## Crystals with the cubic perovskite structure: selection by band gap

Goal: among 12 crystals with the cubic perovskite structure, find one with a band gap of 1.1 eV, within 0.2 eV. Band gap is calculated one candidate at a time with r2SCAN+SOC in the unnamed code. Available beforehand: mean atomic mass for every candidate.

| candidate | mean atomic mass (u) |
|---|---|
| BaZrO3 | 55.31 |
| TlCdF3 | 74.76 |
| KTaO3 | 53.61 |
| CsCaF3 | 46.00 |
| CsHgCl3 | 87.97 |
| BaSnO3 | 60.81 |
| CsSnI3 | 126.46 |
| CsPbI3 | 144.16 |
| CsCdF3 | 60.46 |
| CsPbCl3 | 89.29 |
| SrHfO3 | 62.82 |
| LaAlO3 | 42.78 |

The choice follows a trend seen before in crystals with the cubic perovskite structure. A higher mean atomic mass there mostly means a smaller band gap.

Starting with KTaO3, the band gap comes out as 2.5 eV.

Result too high. Next candidate TlCdF3, mean atomic mass 74.76 u, higher than before. Result 4.1 eV.

The result for TlCdF3 moved away from the target, against the rule of thumb. Mean atomic mass is not all that counts. Result too high. Next candidate CsSnI3, mean atomic mass 126.46 u, higher than before. Result 0.1 eV.

This lies below the target. A crystal with a lower mean atomic mass is tried next: CsPbCl3, at 89.29 u. The result is 1.0 eV.

The result is close enough to 1.1 eV, so this crystal is the one. Search finished.